Among 9 crystals that contain nickel, one with a heat capacity at 300 K of 22.22 J/(K·mol of atoms), within 0.07 J/(K·mol of atoms), is sought. Calculations use PET-OMAD-S in UPET 0.3.1, one candidate per run.

For each candidate, mean nearest-neighbour distance is already available from earlier calculations:

| candidate | structure | mean nearest-neighbour distance (Å) |
|---|---|---|
| ScNi2Si2 | I4/mmm | 2.38 |
| ZrNiSi | Pnma | 2.46 |
| BeAlNi2 | Heusler | 2.38 |
| ZrAlNi2 | Heusler | 2.62 |
| Al3CoNiRu | P4mm | 2.49 |
| ZrHfNi2Sn2 | P-4m2 | 2.62 |
| Ni4Si5Ge3 | P-43m | 2.37 |
| Ni3Se2 | R32 | 2.34 |
| MgNiBi | half-Heusler | 2.68 |

For crystals that contain nickel, earlier results show that those with a larger mean nearest-neighbour distance mostly have a higher heat capacity at 300 K. The next candidate is chosen on this basis.

ZrNiSi is calculated first. Its heat capacity at 300 K is 22.48 J/(K·mol of atoms).

Since the value exceeds the target, ScNi2Si2 is chosen next for its smaller mean nearest-neighbour distance of 2.38 Å. Result: 22.16 J/(K·mol of atoms).

The target of 22.22 J/(K·mol of atoms) is met by this crystal, and the search stops here.